For Ag2GePbTe4 (Ama2), a volume per atom of 30.743 Å³ is wanted, with a tolerance of 0.040 Å³. The biaxial strain in the (001) plane is changed from run to run, and the volume per atom is calculated each time with TPSS in VASP 6.6.1. For this question, the settings at which runs can be carried out are -2.4, -1.6, -0.8 and 0 %, and no others.

A value of 31.243 Å³ is found in the first run, which is made at 0 %.

A value that is too high has been obtained. As stretching a crystal usually gives it more volume, the next run is made at −0.8 %. This run yields 30.999 Å³.

A straight line through the last two runs reaches the target at about −1.64 %. The nearest setting available is −1.6 %, where 30.743 Å³ is obtained.

The result is close enough to the target, 30.743 Å³, and no further runs are needed. In total, three runs were made.